## Finding the biaxial strain in the (0001) plane that gives CoRh (WC type) the volume per atom I want

To find the biaxial strain in the (0001) plane at which CoRh (WC type) has a volume per atom of 12.926 Å³ (within 0.030 Å³), I ran a series of PET-OMat-S calculations with UPET 0.3.1. We can run the calculation at 0, +1, +2 and +3 % and at no other setting.

The first run, at 0 %, gives 12.714 Å³. At this point the result is too low. We know that stretching a crystal usually gives it more volume, so the search moves to +2 %, and that run gives 13.084 Å³.

A straight line through the last two runs reaches the target at about +1.1 %. The nearest available setting is +1 %, which gives 12.907 Å³. That falls within the tolerance, so no further runs are needed.